Problem: at which shear strain between [1-100] and [0001] does the minimum direct gap of Al5InN6 (P-3m1) reach 3.514 eV, to within 0.006 eV? This is answered by calculations with PBE in FLEUR. All structures were first relaxed using LDA. Restrict the search to 0, +1.8, +3.6 and +5.4 %, since these are the only settings at which runs can be carried out.

Run 1 at 0 %: 3.553 eV. The first run, at the outermost setting, gave a value that is too high. With that, the search can only move in one direction. Next comes +1.8 %, with a result of 3.513 eV.

That lies within the tolerance, and the search is complete after two runs. Interpolation between the runs puts the exact value of 3.514 eV at about +1.76 %.